Step by step: choosing the strain along [010] under uniaxial stress for a wanted transverse strain in PdPb4 (Ccce)

Here we want to know what strain along [010] under uniaxial stress brings the transverse strain of PdPb4 (Ccce) to 0.39 %, within a tolerance of 0.04 %. Each step is a calculation with PBEsol using VASP 6.6.1. For this question, the allowed settings are -1, -0.5, +0.5 and +1 %. A run at any other setting is not possible.

Starting at +1 %, the result is -0.35 %.

So far the value is too low. Since a crystal that is stretched in one direction usually shrinks across it, the next setting should lie on the side this points to, so we try +0.5 %. It gives -0.18 %.

A straight line through the last two runs reaches the target at about -1.18 %. The nearest available setting is -1 %, which gives 0.40 %.

This result is close enough to the target of 0.39 %, and the search stops here after three runs.